The aim is to find which of 10 crystals of two elements has a minimum direct gap of 0.74 eV, within 0.10 eV. The minimum direct gap is calculated for one candidate at a time with LDA in VASP 6.6.1. Structural relaxation had been carried out beforehand with PBEsol. The following table gives the known mean atomic mass of every candidate.

```
candidate,mean atomic mass (u)
AlP (wurtzite),29.0
GeSe2 (I-42d),76.9
SrO (rock salt),51.8
SnO2 (I4/mmm),50.2
TiO2 (P2_1/c),26.6
HgO (P3_221),108.3
ZrSe2 (Pca2_1),83.1
SiO2 (C222_1),20.0
HfSe2 (P2_1/c),112.1
TeO2 (P4_12_12),53.2
```

Earlier results for crystals of two elements show that those with a higher mean atomic mass mostly have a smaller minimum direct gap. This was used to guide the choice.

The first candidate is HgO, with a minimum direct gap of 1.51 eV. Since the value is too high, the next candidate should have a higher mean atomic mass. HfSe2 (112.1 u) is chosen and gives 0.77 eV. With this result the search is complete: this crystal is the one required.